# A chosen volume per atom for Si4Ge6SnPb (Pm), reached by varying the biaxial strain in the (010) plane

The target for Si4Ge6SnPb (Pm) is a volume per atom of 23.840 Å³, within 0.080 Å³. The setting to find is the biaxial strain in the (010) plane, and PBE calculations in GPAW 26.7.0 are used for it. The available settings are -4.5, -3, -1.5 and 0 %, and no others.

The search begins at -1.5 %, with a result of 24.298 Å³. So far the result is too high. We know that stretching a crystal usually gives it more volume. That points to -4.5 %, which gives 23.338 Å³. A straight line through the last two runs reaches the target at about -2.9 %. The nearest available setting is -3 %, which gives 23.788 Å³. This meets the target, and we stop.

Every calculation mentioned above appears below, in running order.

| strain (%) | volume per atom (Å³) |
|---|---|
| -1.5 | 24.298 |
| -4.5 | 23.338 |
| -3 | 23.788 |